Problem: which of 9 crystals of two elements has a band gap of 0.7 eV, within 0.1 eV? The band gap is calculated with HSE06 in VASP, one candidate at a time. The crystal structures were relaxed beforehand with another method, LDA. The mean atomic mass of each candidate is already known:

| candidate | mean atomic mass (u) |
|---|---|
| Ba3Sn2 (P4_32_12) | 129.88 |
| GaAs (zinc blende) | 72.32 |
| Ag2Se (antifluorite) | 98.24 |
| AlAs (zinc blende) | 50.95 |
| SiGe2 (Pmn2_1) | 57.78 |
| CeTe (CsCl type) | 133.86 |
| In2Se (Pn-3m) | 102.87 |
| InAs (zinc blende) | 94.87 |
| SnO2 (Fd-3m) | 50.24 |

To choose the next candidate, use the trend seen earlier for crystals of two elements: those with a higher mean atomic mass mostly have a smaller band gap.

Candidate one, SiGe2, has a band gap of 1.1 eV.

To bring the value down, GaAs is taken next, since its mean atomic mass is higher (72.32 u). The result is 1.6 eV.

The result for GaAs moved away from the target, against the rule of thumb, so mean atomic mass is not all that counts. The search continues. To bring the value down, InAs is taken next, since its mean atomic mass is higher (94.87 u). The result is 0.7 eV.

This is the crystal that was looked for, so the search ends here.